The question is at which biaxial strain in the (001) plane the density of SiO2 (C2/c) reaches 2.852 g/cm³, within 0.006 g/cm³. I answer it with r2SCAN calculations in VASP. The available runs cover 0, +0.75, +1.5 and +2.25 %, with nothing in between.

The first result, at +2.25 %, is 2.807 g/cm³. The value so far is too low. Since stretching a crystal usually lowers its density, I move to +1.5 %, which gives 2.837 g/cm³. The value moves toward the target without reaching it, so I go on to +0.75 % and get 2.868 g/cm³. Although 2.852 g/cm³ falls between the results for the neighbouring settings +0.75 % and +1.5 %, neither of them comes within the tolerance, so the search ends without a match. Of the two, +1.5 % comes closest with 2.837 g/cm³, and interpolating linearly between them puts the target near +1.14 %.

The table below lists all the runs I describe above, in the order I ran them.

| strain (%) | density (g/cm³) |
|---|---|
| 2.25 | 2.807 |
| 1.5 | 2.837 |
| 0.75 | 2.868 |